**Which pressure brings the mean nearest-neighbour distance of CuPd (CsCl type) to a set value**

For CuPd (CsCl type), the mean nearest-neighbour distance is to be brought to 2.585 Å, within 0.004 Å, by choosing the pressure. Calculations with PBE in VASP at different settings settle the question. Calculations are available only at 0, 5, 10 and 20 GPa, so the answer has to be chosen from among these settings.

We begin at 0 GPa and obtain 2.611 Å.

We know that pressure usually brings the atoms closer together. With the value so far too high, this tells us to continue with 10 GPa, and that run yields 2.563 Å.

A linear estimate based on the last two runs gives about 5.4 GPa. The nearest possible setting, 5 GPa, yields 2.585 Å.

The result agrees with 2.585 Å to within the tolerance, and no further runs are needed.